**TaNb3CN3 (P4mm): adjusting share of Nb replaced by W to obtain a required mean nearest-neighbour distance**

The aim is to find the share of Nb replaced by W at which TaNb3CN3 (P4mm) attains a mean nearest-neighbour distance of 2.1755 Å (tolerance 0.0010 Å). Calculations with LDA in VASP are used to answer this. Results can be obtained at 0, 16.7, 66.7, 83.3 and 100 %. Intermediate or additional settings are not available.

The search begins at 100 %, which gives 2.1418 Å. An extreme setting was used for the first run, and the resulting value fell short of the target. The remaining settings all lie on one side of it. Of these, 66.7 % came next and gave 2.1542 Å.

From the last two runs, a linear estimate puts the target at approximately 9 %. The nearest setting that can be used is 16.7 %, which gives 2.1725 Å. Moving further in the same direction, the next run is made at 0 %, with the result 2.1752 Å. The value is sufficiently close to the target of 2.1755 Å, and the search is complete after four runs.